**Which value of the biaxial strain in the (001) plane gives ZrO2 (P4_2/nmc) the required band gap**

Let us find the biaxial strain in the (001) plane at which ZrO2 (P4_2/nmc) reaches a band gap of 4.153 eV, to within 0.008 eV. We try settings one at a time, calculating each with GPAW 26.7.0 at the PBEsol level. For this exercise, a calculation can be done at -2.4, -1.6, -0.8 and 0 %, but not in between or beyond these values.

As a starting point we take 0 %, which gives 4.004 eV. We began at one end of the range and got a value below the target. The search can only continue in one direction now. Trying -0.8 % gives 4.084 eV. Using a linear estimate through the last two points gives about -1.49 %. The nearest setting is -1.6 %, and there the value is 4.120 eV. A linear estimate from the last two runs puts the target at roughly -2.33 %. The nearest setting we can use is -2.4 %, which gives 4.157 eV. That is close enough to the target of 4.153 eV, and we can stop.